**Finding the pressure that gives Al2Ga4AsP5 (Pmm2) a chosen lattice parameter a**

For Al2Ga4AsP5 (Pmm2), we want the pressure that gives a lattice parameter a of 3.8636 Å within 0.0020 Å. Calculations with PBEsol in the unnamed plane-wave code settle this. Runs are possible only at the following settings: 0, 1, 2 and 3 GPa.

Starting at 0 GPa, we get 3.8791 Å. The current result is too high. We know that pressure usually shortens the lattice parameters, so we move to 1 GPa, and the value there is 3.8641 Å. The result lies within the tolerance, and the search is done after two runs.